Using VASP with PBEsol, we search for the biaxial strain in the (010) plane at which Si3GeO8 (Immm) reaches an effective electron mass of 0.36 mₑ, within 0.01 mₑ. Calculations are available only at the following settings: -1.5, 0, +1.5 and +3 %.

The first run, at −1.5 %, gives 0.45 mₑ. Since the first run already sat at one end of the range of settings and its value was too high, the remaining candidates all lie on one side of it. Of these, 0 % comes next, and it gives 0.42 mₑ. If we draw a straight line through the last two results, it meets the target near +3.0 %. We run at +3 %, the closest setting available, and obtain 0.36 mₑ. This lies close enough to the target, and we stop here.